The aim is to determine the biaxial strain in the (001) plane for which MgSiN2 (I-42d) attains a maximum zone-centre phonon frequency without LO shift of 870 cm⁻¹, within a tolerance of 1 cm⁻¹. The calculations are carried out in VASP with PBEsol. Calculations are available only at the following settings: -3.6, -2.4, -1.2 and 0 %.

The first run, at -3.6 %, gives 880 cm⁻¹.

At the extreme setting used first, the value was too high. This leaves only the settings on one side to be tried. The run at -2.4 % gives 875 cm⁻¹.

From the last two runs, a linear estimate puts the target at about -1.2 %. Of the settings available, -1.2 % lies closest, and there the result is 870 cm⁻¹.

The result is within the tolerance, so no further run is needed. In total, three runs were made.